# Screening crystals of three elements by effective hole mass

Task: find, among 11 crystals of three elements, a crystal whose effective hole mass is 0.654 mₑ (tolerance 0.060 mₑ). Method: PBE+D3(BJ), program: Quantum ESPRESSO, one candidate per run.

For each candidate, the band gap is already available from previous calculations:

\begin{tabular}{lr}
\hline
candidate & band gap (eV) \\
\hline
Ga7InSe8 (P3m1) & 0.61 \\
SbSBr (Pnma) & 1.63 \\
LiAlSe2 (R-3m) & 1.46 \\
BiClO (P4/nmm) & 2.66 \\
Li2TeO3 (C2/c) & 3.24 \\
MgPb3I8 (P2/m) & 2.41 \\
BiBrO (P4/nmm) & 2.17 \\
Bi2TeSe2 (R-3m) & 0.53 \\
Sb3AsO6 (P2\_1) & 2.93 \\
Cs2TeBr6 (Fm-3m) & 1.95 \\
BiIO (Pnma) & 2.01 \\
\hline
\end{tabular}

For crystals of three elements, earlier results indicate that the effective hole mass is mostly larger where the band gap is larger. The choice of candidates follows this trend.

The search begins with Bi2TeSe2, which gives 0.143 mₑ. To raise the result, LiAlSe2 is taken next, with a larger band gap of 1.46 eV. It gives 0.482 mₑ. The linear estimate from the last two results is a band gap of about 1.93 eV. The closest remaining candidate is Cs2TeBr6, at 1.95 eV, which gives 1.612 mₑ. Linear estimate: band gap about 1.53 eV. Nearest remaining candidate: SbSBr, 1.63 eV. Result: 0.685 mₑ. This is the crystal that was looked for. The search took four runs.